Using LDA in ABINIT, we search for the share of S replaced by O at which BaS (rock salt) has a volume per atom of 26.7 Å³, to within 0.5 Å³. Calculations are available only at 0, 25, 50, 75 and 100 %.

A first run at 100 % returns 20.3 Å³. At the extreme setting the first result was too low, which leaves settings on one side only. The next run, at 75 %, gave 23.5 Å³. From the last two runs, a linear estimate puts the target at about 50 %. The closest available setting is 50 %, which gives 26.4 Å³. This value falls within the tolerance, and no further runs are needed.